The task is to find the biaxial strain in the (0001) plane at which ZrWS4 (P-6m2) has a mean nearest-neighbour distance of 2.488 Å, within 0.002 Å. I use PBE+D3(BJ) in VASP for the calculations. Runs are available at -2, -1, 0, +1 and +2 % and at no other setting.

The first calculation is at 0 %. It gives 2.485 Å. The value so far is too low. Since stretching a crystal usually moves its atoms apart, I know which side to search on, and I try +2 % next. It gives 2.502 Å.

Since 0 % and +2 % bracket the target, my next run is at +1 %, in between. It yields 2.493 Å. I have to stop without a setting that fits. 0 % and +1 % sit next to each other and bracket 2.488 Å, but each result is outside the tolerance. Of the two, 0 % comes closest at 2.485 Å. On a straight line between them, the target would be met at about +0.4 %.